Calculations at the PBE level with the unnamed code were used to find the pressure for which the density of In3Au2Pd (R3m) equals 10.453 g/cm³ to within 0.050 g/cm³. Only the settings 0, 2, 4 and 8 GPa could be sampled in the calculations.

The first calculation, performed at 0 GPa, yielded 10.154 g/cm³. The value obtained so far was too low. Since pressure raises the density, the search moved to 2 GPa, which gave 10.422 g/cm³. Agreement within the tolerance was thereby reached after two runs, and the search was ended.